## Finding the thickness of a film with (100) faces at which ReGe2 (C2/m) reaches a target mean nearest-neighbour distance

Question: at which thickness of a film with (100) faces does the mean nearest-neighbour distance of ReGe2 (C2/m) reach 2.519 Å, within 0.002 Å? Calculations with r2SCAN in the unnamed plane-wave code answer it. Runs are possible only at 4, 8, 12 and 16 Å.

The first try uses 16 Å and yields 2.528 Å. The first run sits at an end of the available range, and its value is too high. This leaves settings on one side only. The next run uses 12 Å and gives 2.524 Å. The last step helped but did not go far enough. We push on to 4 Å, which gives 2.496 Å. The results at 4 Å and 12 Å bracket the target, so 8 Å, between them, comes next and gives 2.520 Å. This lies within the tolerance, so the search ends after four runs.